Screening crystals of space group Pm-3m by density of states near the Fermi level

This search goes through 12 crystals of space group Pm-3m one at a time, calculating the density of states near the Fermi level with rev-vdW-DF2 in CP2K, until one reaches 0.204 states/eV per atom within 0.020 states/eV per atom.

For each candidate, the volume per atom from earlier calculations is as follows:

| candidate | volume per atom (Å³) |
|---|---|
| Lu3PbC | 21.4 |
| La3TlC | 28.8 |
| La3InN | 27.3 |
| Y3PbC | 23.6 |
| InNi3N | 11.6 |
| Zr4C3N | 12.9 |
| Hf4C3N | 12.2 |
| Ti4C3N | 9.9 |
| NbO | 12.5 |
| Bi | 35.9 |
| Ti3InC | 15.2 |
| Sc3PbC | 18.8 |

Going by earlier results for crystals of space group Pm-3m, candidates with a larger volume per atom should mostly have a higher density of states near the Fermi level, so the choice is made on that basis.

The search starts with La3InN, giving 0.481 states/eV per atom.

Too high. A smaller volume per atom should help, so Zr4C3N (12.9 Å³) comes next, giving 0.207 states/eV per atom.

At 0.207 states/eV per atom, Zr4C3N meets the target, and the search needed two runs.